## Progress report: searching films with (11-20) faces for a given surface energy

The question is which of 10 films with (11-20) faces has a surface energy of 1.3 J/m², within 0.1 J/m². I answer it by calculating the candidates one after another with CHGNet 0.3.0+D3(BJ) in the chgnet package.

Here are the known values of the mean nearest-neighbour distance for the candidates, taken from earlier calculations.

| candidate | crystal structure | film | mean nearest-neighbour distance (Å) |
|---|---|---|---|
| LiCoO2(11-20) | R-3m | 5.7 Å | 1.89 |
| MgZnTe2(11-20) | R3m | 6.6 Å | 2.63 |
| LiAgCl2(11-20) | R3m | 6.0 Å | 2.36 |
| Ga3AlAs4(11-20) | P3m1 | 8.1 Å | 2.43 |
| Zn2SeS(11-20) | R3m | 4.0 Å | 2.30 |
| InP(11-20) | wurtzite | 4.1 Å | 2.47 |
| K2BrCl(11-20) | R-3m | 6.9 Å | 3.13 |
| Al2GaAsP2(11-20) | P3m1 | 5.9 Å | 2.35 |
| MgZnO2(11-20) | R-3m | 9.1 Å | 2.04 |
| CdZnS2(11-20) | P3m1 | 4.0 Å | 2.32 |

Earlier results for films with (11-20) faces indicate that the surface energy tends to be lower when the mean nearest-neighbour distance is larger, so I chose candidates with this in mind.

1. The first calculation, for Zn2SeS(11-20), gives 0.5 J/m².
2. The value is too low. So the next pick is LiCoO2(11-20), whose mean nearest-neighbour distance is smaller, at 1.89 Å. It gives 1.3 J/m².

I therefore ended the search here, since this is the crystal I set out to find.